Task: find the biaxial strain in the (001) plane at which the mean nearest-neighbour distance of Si11Ge (P-4m2) reaches 2.3864 Å, within 0.0020 Å. Calculations with PBE in Quantum ESPRESSO. Runs are available only at 0, +1.2, +2.4 and +3.6 %.

Start at +3.6 %. Result: 2.4099 Å. Because stretching a crystal usually moves its atoms apart, a value that is too high calls for a step toward +2.4 %. Run at +2.4 %: 2.3977 Å. A line through the last two results gives about +1.3 %. Nearest setting is +1.2 %, result 2.3853 Å. This is within the tolerance around the target of 2.3864 Å, so the search ends here after three runs.

The runs so far are listed below in chronological order.

```
strain (%)  mean nearest-neighbour distance (Å)
3.6                                      2.4099
2.4                                      2.3977
1.2                                      2.3853
```